### A wanted basal-plane lattice thermal conductivity at 300 K for MgO (rock salt): finding the right biaxial strain in the (001) plane

At which biaxial strain in the (001) plane does the basal-plane lattice thermal conductivity at 300 K of MgO (rock salt) come to 47.60 W/(m K), within 4.00 W/(m K)? This is found out here by a series of calculations with PET-OMAD-S, carried out in UPET. The choice of settings is limited, since a run can be set up only at -2.4, -1.2, +1.2 and +2.4 %.

The search is started at -2.4 %, where 65.24 W/(m K) is obtained. The first run was made at an end of the range, and the value obtained was too high. Only the settings on one side therefore remain, so -1.2 % is tried next. It gives 55.59 W/(m K).

Since the last step was in the right direction but too short, the next run is made at +2.4 %, further along. It gives 30.37 W/(m K). The target is enclosed by the results at -1.2 % and +2.4 %. For this reason +1.2 %, between them, is tried next. It gives 37.87 W/(m K). The search ends here without success. Between -1.2 % and +1.2 % there is no further setting, and the target of 47.60 W/(m K) is passed somewhere between their results, yet both lie outside the tolerance. -1.2 % gives the nearest value, 55.59 W/(m K). Interpolating linearly, about -0.1 % would be needed.